Here's the question. At what biaxial strain in the (10-10) plane does the band gap of NaZr2BiO6 (R3) reach 3.359 eV, within 0.020 eV? We answer it with PBEsol calculations in the unnamed plane-wave code. We can't pick any setting we like. We can run at -2, -1, 0, +1 and +2 %, and only there.

At 0 %, the result is 3.200 eV. That's our starting point.

That's too low. One run doesn't tell us which way to go. So we try -1 % next. It gives 3.112 eV.

A linear estimate from the last two runs says about +1.8 %. Closest available is +2 %. It gives 3.357 eV.

That is inside the tolerance. We end the search after three runs.